Search for a given volume per atom in crystals of space group Pnma that contain sulfur

One candidate at a time, PBE runs in VASP look for a crystal among 12 crystals of space group Pnma that contain sulfur with a volume per atom of 28.98 Å³, within 0.50 Å³.

Below, the mean atomic mass of each candidate, known in advance.

```
candidate  mean atomic mass (u)
SmMnS2Br                  69.86
CdSbS2Cl                  66.75
HfSO5                     41.51
CaOsS3                    65.30
SrSnS3                    60.50
AgBiS                    116.30
ZnSO4                     26.91
InS                       73.44
TiSO5                     22.85
NaAgS                     54.31
Ba2ZnS3                   72.70
SmCrS3                    59.71
```

For crystals of space group Pnma that contain sulfur, earlier results suggest that the volume per atom is mostly larger where the mean atomic mass is higher, so the choice follows the mean atomic mass. The first candidate, CaOsS3, gives 18.69 Å³. The result is too low. Next comes AgBiS, whose mean atomic mass is higher (116.30 u). It gives 29.26 Å³. That matches the target of 28.98 Å³, so this is the crystal sought, found after two runs.